**The band gap of Al3Ga2Sb5 (Imm2) and the biaxial strain in the (100) plane needed to reach a given value**

Using r2SCAN in VASP 6.6.1, we search for the biaxial strain in the (100) plane at which the band gap of Al3Ga2Sb5 (Imm2) equals 0.977 eV to within 0.010 eV. The only settings at which we can run the calculation are -2.25, -1.5, -0.75 and 0 %.

Starting at 0 %, we obtain 1.121 eV.

A value that is too high at an end of the range tells us which way to go, since settings exist on one side only. The next step is -1.5 %, and this run gives 0.979 eV. That falls within the tolerance, so no further runs are needed, and the search is complete after two runs.